The isotropic strain at which the shortest interatomic distance of SnO2 (rutile) equals 2.122 Å, to within 0.003 Å, is found by calculations in the unnamed code with PBEsol. Runs can be carried out at 0, +0.6, +1.2, +1.8, +2.4 and +3 % and at no other setting.

The search begins at +1.2 %, where the value is 2.091 Å. The current result is too low. It is known that stretching the lattice lengthens the bonds. The search therefore moves to +2.4 %, which yields 2.112 Å.

Fitting a straight line to the last two runs gives roughly +2.97 %. The closest setting is +3 %, where the value is 2.122 Å. The result lies within the tolerance, and the search stops here, after three runs.

The table below collects every run described so far, in the sequence in which they were performed.

```
strain (%)  shortest distance (Å)
1.2                         2.091
2.4                         2.112
3                           2.122
```